At which strain along [1-100] under uniaxial stress the mean nearest-neighbour distance of NiCu (R-3m) comes to 2.421 Å, within 0.002 Å, is settled here by calculations with LDA in VASP 6.6.1. Only the settings -2.4, -1.6, -0.8 and 0 % were available for the runs.

First, 0 % is tried, giving 2.446 Å.

It is known that stretching a crystal usually moves its atoms apart. With the present value too high, the next run therefore uses -1.6 %, which yields 2.421 Å.

The tolerance is satisfied at this point, which concludes the search.